Suppose we want the change in volume per atom of TaSiSnC (P3m1) to be -6.5 %, within 0.4 %. At which pressure does this happen? We find out through calculations with PBEsol, run in VASP. Only 5, 10, 15 and 20 GPa are available as settings for the runs, and any answer must be chosen from among them.

To get started, we calculate at 15 GPa and obtain -8.8 %. The value is below the target. Since one run does not show the direction, we try 10 GPa next and get -6.3 %. That result is close enough to the target, -6.5 %, and the search ends after two runs.